Search among crystals of space group P2_1 that contain oxygen for a given band gap

Goal: find one of 14 crystals of space group P2_1 that contain oxygen with a band gap of 8.55 eV, within 0.20 eV. Candidates are calculated one by one with mBJ in VASP. The structures used here come from an earlier relaxation with PBEsol.

The mean atomic mass is already known for each candidate:

| candidate | mean atomic mass (u) |
|---|---|
| GeCO4 | 24.77 |
| ZrHfO4 | 55.62 |
| ScTaO4 | 48.32 |
| SnCO4 | 32.45 |
| YTaO4 | 55.64 |
| SiCO4 | 17.35 |
| Li2H2SeO5 | 17.49 |
| Li2H2SO5 | 12.80 |
| SiGeAs2O | 53.31 |
| TaAlO4 | 45.32 |
| TiGeN2O | 32.90 |
| SiGeN2O | 28.95 |
| SnSiO4 | 35.13 |
| HfTiO4 | 48.39 |

The choice follows a trend seen in earlier results for crystals of space group P2_1 that contain oxygen. When the mean atomic mass is higher, the band gap is mostly smaller.

The search begins with Li2H2SO5, which gives 9.29 eV.

Too high. We pick a candidate with a higher mean atomic mass, Li2H2SeO5 (17.49 u). The result is 6.87 eV.

A straight line through the last two results points to a mean atomic mass of about 14.23 u. So SiCO4, with 17.35 u, is next. This gives 8.49 eV.

This crystal is the match. The search took three runs.